This search goes through 12 crystals with the half-Heusler structure, calculating the static permittivity of each in turn with PBEsol in Quantum ESPRESSO, until one reaches 9.87 within 1.00.

The band gap of each candidate is known from earlier calculations, as listed below.

\begin{tabular}{lr}
\hline
candidate & band gap (eV) \\
\hline
NaSrP & 1.56 \\
TiIrSb & 0.81 \\
TiCoSb & 1.11 \\
TiRhAs & 0.82 \\
NaSrSb & 1.56 \\
LiZnP & 1.14 \\
TiPtSi & 0.90 \\
NbRuBi & 0.40 \\
CsKS & 2.04 \\
CsKTe & 1.91 \\
TiNF & 1.55 \\
TaFeSb & 0.86 \\
\hline
\end{tabular}

The choice is guided by earlier results for crystals with the half-Heusler structure: where the band gap is larger, the static permittivity is mostly lower.

1. For TiCoSb, the first candidate, the static permittivity is 30.64.
2. Since the result exceeds the target, TiNF follows, with a larger band gap of 1.55 eV, and yields 130.19.
3. This time the rule fails: TiNF moves away from the target, so more than band gap is at play. The search proceeds. With the value too high, CsKS is tried next for its larger band gap of 2.04 eV. Result: 7.23.
4. From the last two results, a straight line points to a band gap near 2.03 eV. Running CsKTe, at 1.91 eV, gives 6.58.
5. The result for CsKTe moved away from the target, against the rule of thumb, so band gap is not all that counts. The search goes on. With the value too low, NaSrP is tried next for its smaller band gap of 1.56 eV. Result: 10.06.

The search ends here, after five runs: this crystal meets the target, 9.87.